This section seeks the biaxial strain in the (0001) plane that brings the mean nearest-neighbour distance of CoNi2Si6 (P-3m1) to 2.247 Å, within 0.002 Å. The calculations are done with PBEsol in Quantum ESPRESSO 7.5. Only the settings -4.5, -3, -1.5 and 0 % were available for the runs.

With 0 % as the first setting, the result is 2.292 Å. It is known that stretching a crystal usually moves its atoms apart. With the present value too high, the next run therefore uses -1.5 %, which yields 2.278 Å.

Linear estimation from the last two runs gives about -4.8 %. Of the available settings, -4.5 % lies nearest, and it yields 2.246 Å. The tolerance is satisfied at this point, which concludes the search.